Calculations with HSE06 in VASP are used to find the thickness of a film with (11-20) faces at which the ionisation energy of GaAs (wurtzite) comes to 5.585 eV, within 0.020 eV. Before these calculations, the structures were relaxed with PBEsol. The choice is limited to 4, 6, 8 and 10 Å, since these are the only settings at which runs can be made.

A first run is made at 6 Å. It gives 5.728 eV.

This is too high. With only one run, the direction is not yet known, so a second run is made at 8 Å. It gives 5.582 eV.

The target, 5.585 eV, is reached within the tolerance, so the search ends.